# Finding the biaxial strain in the (010) plane that gives AlGa3O6 (Cm) a chosen volume per atom

We look for the biaxial strain in the (010) plane that brings the volume per atom of AlGa3O6 (Cm) to 10.428 Å³, allowing a tolerance of 0.020 Å³. The calculations use PBEsol in SIESTA. Calculations are available only at -2.25, -1.5, -0.75 and 0 %, so the answer has to be one of these settings.

The search opens with a run at −0.75 %, which gives 10.326 Å³.

0 % is the next choice: the value is too low, and stretching a crystal usually gives it more volume. It yields 10.435 Å³. Since this is within the tolerance of the target value, the search is complete after two runs.